The goal is to find the biaxial strain in the (001) plane that brings the density of YNiC2 (Amm2) to 5.785 g/cm³, with a tolerance of 0.010 g/cm³. Each run is an LAK calculation in VASP. The settings you can choose from are -3, -2, -1 and 0 %, and nothing in between can be run.

We start at −2 % and get 5.857 g/cm³. So far the value is too high. Since stretching a crystal usually lowers its density, the next run uses −1 %, which gives 5.778 g/cm³.

This is within the tolerance, so the search ends here. For exactly 5.785 g/cm³, interpolating between the runs gives a setting of about −1.09 %.